Looking for a band gap of 0.7 eV within 0.1 eV among 9 crystals of space group I4/m that contain oxygen, calculating one candidate at a time with PBEsol in VASP. Earlier calculations give the formation energy for all candidates, collected in this table.

| candidate | formation energy (eV/atom) |
|---|---|
| Sr2MnSnO6 | -2.341 |
| Ba2SnPbO6 | -2.076 |
| Sr2NbRuO6 | -2.562 |
| Sr2HfPbO6 | -2.649 |
| Sr2NiTeO6 | -1.945 |
| Sr2TiPtO6 | -2.465 |
| Sr2NiSeO6 | -1.749 |
| HfSnO3 | -2.585 |
| Sr2NiSO6 | -1.800 |

Among crystals of space group I4/m that contain oxygen, a higher formation energy mostly goes with a smaller band gap in earlier results. We use that to guide the choice.

1. We started with Sr2NiTeO6. Its band gap comes out at 0.2 eV.
2. Below target. Next is Sr2MnSnO6, with a lower formation energy (-2.341 eV/atom). Result: 0.7 eV.

This is the crystal we were looking for, found after two runs.